The question is at which pressure the lattice parameter a of K2PbClF6 (Fm-3m) reaches 9.289 Å, within 0.010 Å. It is answered by rev-vdW-DF2 calculations in CP2K. The runs are restricted to 0, 0.5, 1 and 2 GPa.

The search is started at 0 GPa, where 9.524 Å results. Because pressure usually shortens the lattice parameters, a value that is too high indicates on which side the next setting should lie. The setting 1 GPa was taken and yielded 9.388 Å.

Linear estimation from the last two runs points to about 1.73 GPa, so 2 GPa is used as the nearest setting. This yields 9.284 Å. The target of 9.289 Å is reached within the tolerance. No further settings were tried.